Finding the share of Na replaced by K that gives Na2S (antifluorite) a target lattice parameter a

We want the lattice parameter a of Na2S (antifluorite) to come to 6.5138 Å, give or take 0.0400 Å, and we look for the share of Na replaced by K that does this. Each run is a PET-OMAD-S calculation in UPET 0.3.1. We can only run the calculation at the following settings: 0, 37.5, 62.5, 87.5 and 100 %.

The starting run at 100 % comes out at 7.3345 Å. With the first run at one end of the range giving too high a value, the search can only continue toward the other end. The next step is 62.5 %, which yields 7.0666 Å. We keep going the same way, to 37.5 %, and obtain 6.8597 Å. Right direction, not yet far enough. Going on to 0 % gives 6.5072 Å. This is close enough to 6.5138 Å, so the search is complete after four runs.